Finding the biaxial strain in the (0001) plane that gives Si5Ge6Sn (P3m1) its desired volume per atom

The aim here is to find the biaxial strain in the (0001) plane at which Si5Ge6Sn (P3m1) attains a volume per atom of 23.62 Å³, to within 0.09 Å³. The answer comes from calculations with SevenNet-l3i5, run in SevenNet 0.13.0. Calculations are available only at the following settings: -3, -1.5, 0, +1.5 and +3 %.

An initial run is made at 0 %, and it gives 23.20 Å³. It is well established that stretching a crystal usually gives it more volume. As the current result was too low, the setting +3 % was the sensible next choice, and it returned 24.14 Å³. On a linear estimate from the last two runs, the target lies near +1.3 %. The nearest setting on offer is +1.5 %, with a result of 23.67 Å³. The result falls within the tolerance, which concludes the search.